At which biaxial strain in the (100) plane does the volume per atom of VAlO4 (I-4m2) come to 10.599 Å³, within 0.010 Å³? I answered this with PBE calculations in ABINIT 10.8.3. Runs can be done at -0.5, 0, +0.5 and +1 % and at no other setting.

I started at 0 %, which gave 10.453 Å³. The current value is too low. Stretching a crystal usually gives it more volume, so I chose +1 % as the next setting. It gave 10.596 Å³. Since this lies within the tolerance, no further runs were needed. The search took two runs in total.